The target for NaLiMg2F6 (Amm2) is a minimum direct gap of 8.31 eV, within 0.03 eV. The setting to find is the biaxial strain in the (100) plane, and r2SCAN calculations in VASP are used for it. The choice is limited to -2, -1, 0, +1 and +2 %. Settings in between can't be run.

Run one is at 0 % and yields 8.18 eV. The value is below the target. To see which way the setting acts, we try −2 % and get 8.44 eV. The linear estimate from the last two runs is about −1.0 %. The closest available setting is −1 %, and it gives 8.32 eV. This meets the target, and we stop.